Crystals that contain oxygen with a specified Young's modulus

Which of the 13 crystals that contain oxygen has a Young's modulus of 36.2 GPa, to within 7.0 GPa? Calculations with MACE-MPA-0 in MACE answer this, taking one candidate at a time.

Earlier calculations give the following values of formation energy for the candidates.

```
candidate             formation energy (eV/atom)
Mg4SiSnO8 (P3m1)                           -2.55
Na12In2CuAgO8 (Amm2)                       -1.19
Ba4Sn5PbO15 (P4/mmm)                       -2.16
KBiO3 (R-3)                                -1.35
NbAg2OsO6 (R-3)                            -1.35
ScIn3Cu4O8 (C2/m)                          -1.57
Cd2GeO4 (I-42d)                            -1.50
Sr6GeSnO2 (Imm2)                           -1.52
Ba2SrSn3O9 (P-3m1)                         -2.33
Y2CuAgO4 (P-3m1)                           -2.46
BaSrHf2O6 (Fm-3m)                          -3.52
ZrHfN2O (Cm)                               -2.19
MgZnCdO3 (P1)                              -1.80
```

Rule from earlier results, limited to crystals that contain oxygen: a higher formation energy mostly goes with a lower Young's modulus. This rule guides the choice. Ba2SrSn3O9 is calculated first. Its Young's modulus is 206.8 GPa. The value is above the target, which calls for a higher formation energy. Na12In2CuAgO8, at -1.19 eV/atom, gives 37.1 GPa. This crystal is the one sought, and the search ends after two runs.